Among 11 crystals that contain gallium, we search for one with a minimum direct gap of 1.196 eV within 0.100 eV. Candidates are computed one by one using HSE06 in VASP. Before the present calculations, each structure was relaxed with PBEsol. For every candidate, mean atomic mass is known in advance:

| candidate | structure | mean atomic mass (u) |
|---|---|---|
| Al3GaSb3P | Cm | 68.37 |
| RbHf2GaO6 | P4/mmm | 60.82 |
| Cs2LiGaCl6 | P4/mmm | 55.52 |
| Al4GaInN6 | Cm | 31.38 |
| Ga4Sb2AsP | Cm | 78.54 |
| Al3Ga3As4P2 | Cm | 54.31 |
| Sc2GaInS6 | P-6m2 | 46.68 |
| Al2GaSb3 | Imm2 | 81.49 |
| Al2Ga2Sb3P | P3m1 | 73.71 |
| Cs2LiGaCl6 | Fm-3m | 55.52 |
| ScAl2GaO6 | P-3m1 | 26.46 |

Guided by earlier results for crystals that contain gallium, in which a higher mean atomic mass mostly accompanies a smaller minimum direct gap, the search picks candidates accordingly.

The calculation for Cs2LiGaCl6 (P4/mmm) comes first and returns 2.249 eV. A higher mean atomic mass is needed, and Al2Ga2Sb3P (73.71 u) is calculated next, returning 0.622 eV. Following a straight line through the last two results points to a mean atomic mass of roughly 67.29 u. The nearest candidate, Al3GaSb3P with 68.37 u, gives 1.147 eV. With this, the crystal sought is found after three runs.